Among 10 crystals of space group I-42m, one with a bulk modulus of 47.11 GPa, within 2.00 GPa, was searched for by calculating candidates one by one with PET-OMat-S in UPET 0.3.1. Earlier calculations provide the volume per atom for every candidate, as given below.

| candidate | volume per atom (Å³) |
|---|---|
| In2CdSiAs4 | 27.21 |
| Zn2AlAgTe4 | 30.50 |
| CoCu2SiTe4 | 26.31 |
| VAu4O4 | 15.81 |
| Ga3InSb4 | 31.56 |
| BaLi2SnSe4 | 27.92 |
| Mn2GaAgSe4 | 25.61 |
| CaBe3O4 | 8.98 |
| TiCdCu2Te4 | 29.55 |
| InCd2CuS4 | 23.84 |

Guided by earlier results for crystals of space group I-42m, candidates were chosen on the basis that a larger volume per atom mostly goes with a lower bulk modulus among them. Starting with In2CdSiAs4, we obtain a bulk modulus of 53.47 GPa. With the value above the target, we turned to TiCdCu2Te4, whose volume per atom is larger at 29.55 Å³, giving 47.16 GPa. This crystal is therefore the one sought, and the search ended after two runs.